Which of 11 crystals of four elements has a maximum zone-centre phonon frequency without LO shift of 785 cm⁻¹, within 30 cm⁻¹? The maximum zone-centre phonon frequency without LO shift is calculated with SevenNet-0 in SevenNet for one candidate at a time.

The bulk modulus of each candidate is known from earlier calculations:

```
candidate            bulk modulus (GPa)
Li2TaNbO6 (Amm2)                  63.72
Sn4PbTe4Se (I4/mmm)               37.32
Zn2Cd2SeS3 (P3m1)                 57.07
HfZn2SiO6 (P2_1/c)               220.08
Sr6TeCN2 (P4/mmm)                 40.57
Li2IrReO6 (R3)                   131.11
BaPbSeS (R3m)                     40.34
K2BaGeO4 (I-4)                    40.73
ZrSi2GeO8 (Pm)                   238.19
AlInBiAs (Pm)                     41.78
AlB4Sb4N (R3m)                    85.85
```

Among crystals of four elements, a higher bulk modulus mostly goes with a higher maximum zone-centre phonon frequency without LO shift, according to earlier results. The search uses this.

Sr6TeCN2 is calculated first: 404 cm⁻¹.

Below target. Li2IrReO6, whose bulk modulus is higher at 131.11 GPa, gives 731 cm⁻¹.

That is too low. Next comes a crystal with a higher bulk modulus: HfZn2SiO6, at 220.08 GPa. It gives 782 cm⁻¹.

This crystal is the one sought. Search complete.